# Share of Se replaced by Te as a means to set the formation energy of Sn4Se3S5 (R3m)

r2SCAN calculations with the unnamed code locate the share of Se replaced by Te giving Sn4Se3S5 (R3m) a formation energy of -0.380 eV/atom (tolerance 0.007 eV/atom). The accessible settings are restricted to 0, 33.3, 66.7 and 100 %.

A first calculation at 0 % yields -0.475 eV/atom.

The first run, at an extreme setting, gave a value too low, so only settings on one side remain. 33.3 % is next and gives -0.424 eV/atom.

A linear estimate from the last two runs points to about 62 %. We run the nearest setting, 66.7 %, and obtain -0.376 eV/atom.

This is within tolerance of the target, and no further runs are needed.